### Finding the pressure at which GaIn2BN4 (Cm) reached a chosen mean nearest-neighbour distance

In this example we wanted to know at which pressure the mean nearest-neighbour distance of GaIn2BN4 (Cm) reached 1.794 Å, within 0.001 Å. We answered this with PET-OMAD-S calculations in UPET 0.3.1. We restricted ourselves to 0, 2, 4 and 6 GPa, because no calculations could be carried out at any other setting.

At 0 GPa, the first calculation gave 1.798 Å.
At this point the value was too high. We knew that pressure usually brings the atoms closer together, so we chose 2 GPa as the next setting, on the side that this pointed to. It gave 1.792 Å.
Neither 0 GPa nor 2 GPa gave a result within the tolerance, although the target of 1.794 Å fell between them, and no setting lay between these two. The best we could do was 2 GPa, at 1.792 Å. Drawing a straight line between the two results, we estimated that the target would be reached at about 1.3 GPa.